**The mean nearest-neighbour distance across crystals that contain calcium and the search for a target value**

The question: which of 10 crystals that contain calcium has a mean nearest-neighbour distance of 3.2343 Å, within 0.0500 Å? The mean nearest-neighbour distance is calculated with r2SCAN in the unnamed plane-wave code, one candidate at a time. We already know the mean atomic mass of every candidate. It is listed below:

\begin{tabular}{lr}
\hline
candidate & mean atomic mass (u) \\
\hline
BaCaTi2O6 (Amm2) & 36.9 \\
SrCaTi4Pb2O12 (I4/mmm) & 46.3 \\
Ba2Na4SrCaBi4 (C2/m) & 110.9 \\
CaLa2MnO6 (R-3) & 46.9 \\
CaC2 (C2/m) & 21.4 \\
Ca3Hg2 (P4/mbm) & 104.3 \\
Ca2Mg4Te5S (C2/m) & 70.6 \\
NaCa2Ta3O10 (P4/mmm) & 50.4 \\
Ca2Ga2O5 (Ima2) & 33.3 \\
BaCaTiRuO6 (Pmmm) & 42.2 \\
\hline
\end{tabular}

Earlier results for crystals that contain calcium show a trend. Those with a higher mean atomic mass mostly have a larger mean nearest-neighbour distance. We use this to guide the choice.

First candidate: Ca2Ga2O5, with a mean nearest-neighbour distance of 1.9715 Å.

Below the target, so we move to a higher mean atomic mass. Ba2Na4SrCaBi4 (110.9 u) yields 3.2306 Å.

This is the crystal we were looking for. Its result matches the target, 3.2343 Å.